A target density of 5.61 g/cm³ for InFe2O4 (R-3m), within 0.02 g/cm³, is approached by varying the biaxial strain in the (0001) plane, with each run computed using PET-OMat-S in UPET. Calculations were restricted to -3, -1.5, 0, +1.5 and +3 %.

The search is started at 0 %, where 5.53 g/cm³ is obtained. The current value was too low. Given that stretching a crystal usually lowers its density, a run at -3 % was carried out, and 5.66 g/cm³ was found.

A straight line through the last two runs reaches the target at about -1.8 %. The nearest available setting, -1.5 %, gives 5.60 g/cm³. The result falls within the tolerance, and the search was terminated at this point.